### Search over thickness of a film with (001) faces for a target mean nearest-neighbour distance of PtSbAs (P2_13)

Target: a mean nearest-neighbour distance of 2.5214 Å (within 0.0020 Å) for PtSbAs (P2_13). The thickness of a film with (001) faces is varied and each setting is calculated with PET-MAD-S 1.6 in UPET. Calculations are available only at 6.2, 9.3, 12.4 and 15.6 Å.

At 15.6 Å, the starting point, the result is 2.5418 Å. Because the first run, at the end of the range, gave too high a value, all remaining candidates lie on one side. The next is 12.4 Å, with a result of 2.5335 Å. The change was in the right direction but too small. A run further on, at 6.2 Å, gives 2.5088 Å. The results at 6.2 Å and 12.4 Å enclose the target, so the search continues at 9.3 Å, with 2.5213 Å. This is within the tolerance of the target, and the search ends after four runs.